Search among crystals that contain oxygen for a prescribed minimum direct gap

The search concerns which of 13 crystals that contain oxygen has a minimum direct gap of 7.246 eV to within 0.100 eV. Candidates are evaluated one by one using DD-RSH-CAM in VASP. The crystal structures had been relaxed beforehand with HSE06.

The candidates are listed below together with their known mean atomic masses.

```
candidate         mean atomic mass (u)
Li8GeSnO8 (Amm2)                    21
BaNbNO2 (P4mm)                      55
ZrO2 (Pca2_1)                       41
ZrSnPb2O6 (Pmm2)                    72
KNbO3 (P4mm)                        36
SrBi2O6 (P-31m)                     67
NaNbO3 (P4mm)                       33
Ba2LaTaO6 (C2/m)                    69
PbTiO3 (P4mm)                       61
Li8TiSnO8 (Amm2)                    19
Li8SiSnO8 (Amm2)                    18
BaSnO3 (R-3)                        61
Ca2GeO4 (I4/mmm)                    31
```

The choice of candidates is guided by earlier results for crystals that contain oxygen, in which those with a higher mean atomic mass mostly show a smaller minimum direct gap.

For ZrSnPb2O6, chosen as the starting candidate, the minimum direct gap is found to be 4.611 eV. The result lies below the target, and the next candidate is therefore NaNbO3, whose mean atomic mass is lower at 33 u. A value of 5.074 eV is obtained. Since this result is too low, a crystal with a lower mean atomic mass is selected next: Li8SiSnO8, with 18 u, which gives 7.502 eV. The value exceeds the target, so a candidate with a higher mean atomic mass is chosen. For Li8GeSnO8 (21 u), 7.227 eV is obtained. With this value, the target of 7.246 eV is reached, and this crystal was taken as the answer after four runs.